Which of these 16 crystals that contain tellurium has a band gap of 5.1 eV, give or take 0.2 eV? One candidate at a time, mBJ calculations in VASP 6.6.1 answer that. For the structures themselves, a prior relaxation with r2SCAN was used.

For all candidates, the mean atomic mass is known beforehand:

```
candidate          mean atomic mass (u)
GeSn4PbTe6 (C2/m)                   127
Cu2HgSnTe4 (Fmm2)                   120
Pb2TeS (P4/nmm)                     144
GeBi2Te2S2 (Imm2)                   116
Cd4Te2SeS (P3m1)                    102
Ag2GePbTe4 (Ama2)                   126
Sn4TeSe3 (Cmmm)                     105
NbSbTe4 (Imma)                      121
SnTe2O6 (Pa-3)                       52
Mg6TeSeO12 (R-3)                     27
Cs4TeSe5 (Cm)                       105
Mg2PbTe2Se (Imm2)                    98
Zn5TeSe4 (I-4m2)                     77
Zn4Te2SeS (P3m1)                     78
MgCdTe2 (P3m1)                       98
Pb2Sb2Te3S2 (Cm)                    123
```

For crystals that contain tellurium, earlier results suggest that a higher mean atomic mass usually comes with a smaller band gap, so the choice follows that trend.

1. The first candidate is Mg2PbTe2Se, and its band gap comes out as 2.0 eV.
2. The value falls short, so the choice falls on SnTe2O6, which has a lower mean atomic mass of 52 u. It gives 5.0 eV.

This crystal matches 5.1 eV within tolerance, which ends the search.